On the thickness of a film with (10-10) faces required for a chosen mean nearest-neighbour distance in Al2Ru (CdI2 type)

The task is to determine the thickness of a film with (10-10) faces that brings the mean nearest-neighbour distance of Al2Ru (CdI2 type) to 2.5401 Å ± 0.0030 Å, by calculations with PET-OMat-S in UPET 0.3.1. Calculations are available only at 4.9, 9.9, 14.8 and 19.8 Å.

The first run, at 14.8 Å, gives 2.5346 Å. This is too low, and one run does not show which direction to take. A second run at 9.9 Å gives 2.5231 Å. Since the value moved away from the target, the direction is reversed. At 19.8 Å the result is 2.5413 Å. With the target at 2.5401 Å, the result falls within the tolerance. The search therefore stops.